The aim was to find the biaxial strain in the (11-20) plane for which the volume per atom of GaAlP2 (R3m) equals 19.910 Å³ to within 0.030 Å³. To this end, LDA calculations were run with SIESTA. Calculations can be performed only at the following settings: -2.25, -1.5, -0.75 and 0 %.

The search was started at 0 %. The result was 20.110 Å³.

So far the result is too high. It is known that stretching a crystal usually gives it more volume. Accordingly, -0.75 % is chosen as the next setting, and 19.901 Å³ is obtained.

The tolerance is met, and the search is concluded with two runs in total.

The setting at which exactly 19.910 Å³ would be obtained is estimated by interpolation at about -0.718 %.